The aim of this part of the work was to locate the biaxial strain in the (001) plane for which the longitudinal speed of sound of Be2C (antifluorite) equals 14.437 km/s within a tolerance of 0.040 km/s. The calculations were carried out with PBEsol in Quantum ESPRESSO 7.5. Since runs are possible only at -1.6, -0.8, 0, +0.8 and +1.6 %, the answer is restricted to these values.

Starting at 0 %, we obtain 14.517 km/s. The result lies above the target. Because one run alone does not indicate the direction of change, we carried out a second calculation at −0.8 %, which yields 14.718 km/s. The value moved away from the target with the last step, so a run on the opposite side, at +0.8 %, was carried out and gives 14.312 km/s. No available setting reached the target of 14.437 km/s within the tolerance. Although it lies between the results for the adjacent settings 0 % and +0.8 %, both miss it, with 0 % coming closest at 14.517 km/s. A straight line between the two results would reach the target at about +0.31 %.

The following table reports each of these runs in turn, following the order in which they were performed.

| strain (%) | longitudinal speed of sound (km/s) |
|---|---|
| 0 | 14.517 |
| −0.8 | 14.718 |
| 0.8 | 14.312 |